**Searching crystals that contain carbon for a wanted isotopically pure lattice thermal conductivity at 300 K**

We look among 10 crystals that contain carbon for one with an isotopically pure lattice thermal conductivity at 300 K of 111.1 W/(m K), within 10.0 W/(m K). Each candidate is calculated separately with PET-OMAD-S in UPET. From earlier calculations we have the following values of transverse speed of sound for the candidates.

| candidate | structure | transverse speed of sound (km/s) |
|---|---|---|
| SiC | P6_3mc | 7.4 |
| TiSi2C3 | I-4m2 | 4.7 |
| Si7GeC8 | F-43m | 6.9 |
| SnC | zinc blende | 3.4 |
| Al4C3 | R-3m | 6.0 |
| Si4GeC3 | P-43m | 5.4 |
| ZrGeC2 | P3m1 | 3.0 |
| ZnCO3 | R-3c | 3.6 |
| CaCdC2O6 | R-3 | 2.9 |
| Si9C | I-4 | 5.1 |

Among crystals that contain carbon, a higher transverse speed of sound has so far mostly gone with a higher isotopically pure lattice thermal conductivity at 300 K. This guides the choice of the next candidate. Starting with SnC, we find an isotopically pure lattice thermal conductivity at 300 K of 240.8 W/(m K). The value exceeds the target. Next is CaCdC2O6, with a lower transverse speed of sound, namely 2.9 km/s. The calculation gives 3.2 W/(m K). The linear estimate through the last two points is a transverse speed of sound of about 3.1 km/s. We calculate ZrGeC2, whose transverse speed of sound of 3.0 km/s is closest, and get 45.1 W/(m K). At this point the search has to stop. We were aiming for 111.1 W/(m K), and the rule we followed, together with what the calculations gave, narrows the transverse speed of sound to between 3.0 km/s and 3.4 km/s. No untried candidate sits in that interval. Of all three runs, the one for ZrGeC2 came nearest, at 45.1 W/(m K).